Among 12 crystals that contain indium, which has a Drude plasma energy of 5.558 eV? We accept a deviation of 0.200 eV. The Drude plasma energy comes from PBE calculations in VASP 6.6.1, one candidate at a time. Earlier calculations give the volume per atom of each candidate:

| candidate | volume per atom (Å³) |
|---|---|
| InAg3 (Cu3Au type) | 19.0 |
| MgIn3 (Cu3Au type) | 25.4 |
| In2Au (antifluorite) | 25.0 |
| InSb (CsCl type) | 27.6 |
| InAu2Sb (P-6m2) | 23.7 |
| CaInAu2 (Heusler) | 22.0 |
| InCu2Sb (P-6m2) | 19.4 |
| Li2InAg (F-43m) | 18.0 |
| In3Ag (P4/mmm) | 24.3 |
| TaInS2 (P-6m2) | 21.5 |
| In3Ag (P-6m2) | 24.6 |
| Sc3InB (Pm-3m) | 20.6 |

A guide for crystals that contain indium: when the volume per atom is larger, the Drude plasma energy is mostly higher. Earlier results show this. The first calculation, for CaInAu2, gives a Drude plasma energy of 6.440 eV. We need to come down, so we choose Sc3InB, whose volume per atom is smaller, at 20.6 Å³. This gives 2.568 eV. A linear estimate from the last two points gives a volume per atom of about 21.7 Å³. Of those left, TaInS2 comes nearest, with 21.5 Å³. It gives 3.716 eV. The search ends without a match. By the results so far and the search rule, the wanted crystal should have a volume per atom between 21.5 Å³ and 22.0 Å³. No untried candidate lies in that range. The closest result was CaInAu2's, at 6.440 eV.